The question was at which strain along [010] under uniaxial stress AlIn2AsP2 (Cm) would have a mean nearest-neighbour distance of 2.4291 Å, to within 0.0006 Å. Calculations with LDA in SIESTA 5.4.2 were used to answer it. We were able to run the calculations at -2, -1, 0, +1 and +2 % and at no other settings.

The first setting tried was 0 %, and the result was 2.4350 Å.

At this point the value was too high. From physics, stretching a crystal usually moves its atoms apart. Following this, -1 % was run next and gave 2.4323 Å.

A linear estimate based on the last two runs gave about -2.2 %. The run at the nearest available setting, -2 %, gave 2.4295 Å.

This result was close enough to the target of 2.4291 Å, and the search was stopped after three runs.